The aim was to find the biaxial strain in the (001) plane at which the density of Ba2SbI (P4/mmm) reached 4.83 g/cm³, within 0.01 g/cm³. This was determined by calculations with revPBE+D3(BJ) in CP2K 2026.2. Calculations could be carried out only at 0, +0.8, +1.6 and +2.4 %.

The search began at 0 %, where the calculation gave 4.98 g/cm³. It was known that stretching a crystal usually lowers its density. As the value was too high, +0.8 % was chosen next, and it gave 4.90 g/cm³. The straight line through the two most recent results crossed the target near +1.50 %. At +1.6 %, the nearest available setting, the result was 4.83 g/cm³. At +1.6 % the value of 4.83 g/cm³ met the target, and the search ended after three runs.